# Finding the strain along [0001] under uniaxial stress that gives SiC (P6_3mc) its target maximum zone-centre phonon frequency without LO shift

At which strain along [0001] under uniaxial stress does the maximum zone-centre phonon frequency without LO shift of SiC (P6_3mc) hit 940.22 cm⁻¹, within 2.00 cm⁻¹? We find out by running PBEsol calculations in VASP. The settings available for runs are -2.4, -1.6, -0.8 and 0 %, and only those.

At 0 %, the first result is 905.57 cm⁻¹. Too low at the very first setting, which was already at the edge of the range. So the search can only continue on one side, and -0.8 % is the next stop. It returns 917.16 cm⁻¹. A linear estimate from the last two points puts the target near -2.39 %, so we run the closest setting, -2.4 %, and get 939.33 cm⁻¹. That result is within the tolerance, which wraps up the search after three runs.